## Selecting from sheets that contain tellurium a crystal of given effective electron mass

Among 14 sheets that contain tellurium, we look for one whose effective electron mass comes to 0.317 mₑ within 0.020 mₑ, calculating the effective electron mass with r2SCAN+D3(BJ) in the unnamed plane-wave code for one candidate after another. For each of the candidates, the band gap has been determined in previous calculations. The values are as follows.

| candidate | form | band gap (eV) |
|---|---|---|
| GeBiTe3 | single layer | 1.364 |
| TiGeTe6 | single layer | 0.562 |
| Bi2Te3 | 2 layers | 0.850 |
| InTe | 2 layers | 1.352 |
| Bi3SbTe6 | 3 layers | 0.693 |
| CdMoTeO6 | 2 layers | 3.477 |
| As2Te2S | 3 layers | 0.911 |
| GaTeCl | 2 layers | 2.631 |
| Mo3TeSeS4 | 2 layers | 0.963 |
| ZrHf2Te2S4 | single layer | 0.828 |
| Sb2Te3 | 2 layers | 0.626 |
| ThTe3 | 2 layers | 0.854 |
| Ga2TeSe | single layer | 1.745 |
| Bi3SbTe3Se3 | 2 layers | 0.728 |

Earlier results for sheets that contain tellurium show that those with a larger band gap mostly have a larger effective electron mass as well, and this guides the choice among the candidates.

We begin with As2Te2S, for which the calculation gives 0.091 mₑ.

Being too low, this points towards a larger band gap. The candidate Ga2TeSe, with a band gap of 1.745 eV, gives 0.171 mₑ.

Taking the last two results as lying on a straight line, one expects the target near a band gap of 3.267 eV. We therefore calculate CdMoTeO6, whose band gap of 3.477 eV is the closest left, and obtain 1.093 mₑ.

To bring the result down, a crystal with a smaller band gap is chosen, namely GaTeCl at 2.631 eV, and it yields 0.311 mₑ.

The value lies within the tolerance, so this is the crystal the search was meant to find.